Matching a wanted density in Zr2NiP (P2_1/m) by changing the biaxial strain in the (001) plane

At what biaxial strain in the (001) plane does Zr2NiP (P2_1/m) reach a density of 6.66 g/cm³, to within 0.01 g/cm³? I run PBE calculations in VASP to answer that. I can run the calculations at 0, +0.8, +1.6 and +2.4 % and at no other settings.

Starting at 0 %, I get a value of 6.72 g/cm³.

The value so far is too high. Since stretching a crystal usually lowers its density, I move to +0.8 %, which gives 6.66 g/cm³. That result is close enough to 6.66 g/cm³, and the search ends after two runs.